Calculations with PBEsol in GPAW determine which thickness of a film with (001) faces brings the density of states near the Fermi level of NbSi2 (I4/mmm) to 0.78 states/eV per atom, within 0.02 states/eV per atom. For this search, runs are limited to 4.1, 8.2, 12.3 and 16.4 Å.

The first run, at 12.3 Å, gives 0.36 states/eV per atom.

Since the value is too low and its dependence on the setting is not yet known, a second run is made at 4.1 Å. It gives 0.77 states/eV per atom.

This is within the tolerance of the target, and the search stops after two runs.